Target: a lattice parameter c of 19.2638 Å (within 0.0090 Å) for BiSb3Te3Se3 (Cm). The share of Se replaced by S is varied and each setting is calculated with MACE-MPA-0+D3(BJ) in MACE 0.3.16. The answer is limited to the computed settings, which are 0, 16.7, 66.7, 83.3 and 100 %.

The search begins at 16.7 % with a result of 19.5514 Å. This is too high, and one run does not show which way to go, so a second run is made at 0 %. It gives 19.5657 Å. The change moved away from the target. A run on the other side, at 83.3 %, gives 19.2446 Å. Between 16.7 % and 83.3 % lies the target. At 66.7 %, the result is 19.2677 Å. This satisfies the tolerance. No more settings are tried. The runs, interpolated, place exactly 19.2638 Å near 69.5 %.